**Selecting from crystals of two elements by their elastic constants C11**

This section searches 12 crystals of two elements for a crystal with an elastic constant C11 of 97 GPa, to within 9 GPa. Each candidate in turn is calculated in SIESTA 5.4.2 with WC.

Values of the mean nearest-neighbour distance, known from earlier calculations, are available for all candidates and are gathered below.

| candidate | mean nearest-neighbour distance (Å) |
|---|---|
| CaTl (CsCl type) | 3.3296 |
| NiO (rock salt) | 2.0703 |
| AuPd (CsCl type) | 2.7457 |
| HfO2 (P4_2/mnm) | 2.0790 |
| MgTe (wurtzite) | 2.7940 |
| SnO2 (P4_2/mnm) | 2.0803 |
| MgS3 (P-42_1m) | 2.2198 |
| SnO2 (rutile) | 2.0888 |
| AuSn (NiAs type) | 2.8400 |
| Al2Pt (antifluorite) | 2.5738 |
| TiGa (P4/mmm) | 2.7827 |
| ZrN (WC type) | 2.3108 |

Previous results for crystals of two elements indicate that a larger mean nearest-neighbour distance mostly comes with a lower elastic constant C11. Candidates are chosen with this in mind.

Calculated first, Al2Pt has an elastic constant C11 of 178 GPa.

Above the target as it is, this result calls for a crystal with a larger mean nearest-neighbour distance. The choice falls on AuSn, with 2.8400 Å, which gives 98 GPa.

Here the target of 97 GPa is met, and the crystal in question has been found after two runs.